We determine, with PET-OMAD-S calculations in UPET 0.3.1, the biaxial strain in the (0001) plane that brings the mean nearest-neighbour distance of Zr2HfTi2N5 (R3m) to 2.1919 Å within 0.0010 Å. Calculations are available only at 0, +0.8, +1.6 and +2.4 %.

At 0 %, the first run yields 2.1890 Å. Given that stretching a crystal usually moves its atoms apart and that the present value is too low, the next run uses +0.8 %. Its result is 2.1959 Å. No setting meets the target. The target lies between the results for the neighbouring settings 0 % and +0.8 %, but neither is within the tolerance. The closest is 0 %, with 2.1890 Å. Linear interpolation between the two results reaches 2.1919 Å at about +0.34 %.